The question is which strain along [1-100] under uniaxial stress gives InSbTe2Se (R3m) a uniaxial stress of -0.807 GPa, with a tolerance of 0.080 GPa. Runs with PBE+D3(BJ) in VASP settle it. Our calculations admit no settings other than -1.5, -0.75, +0.75 and +1.5 %.

We start the search at +0.75 %, which gives 0.410 GPa.

So far the value is too high. Given that more stretching needs more tensile stress, the search turns to -0.75 %, where the calculation yields -0.409 GPa.

A straight line through the last two runs reaches the target at about -1.48 %. The nearest available setting is -1.5 %, and it gives -0.828 GPa.

The value falls within the tolerance, which concludes the search.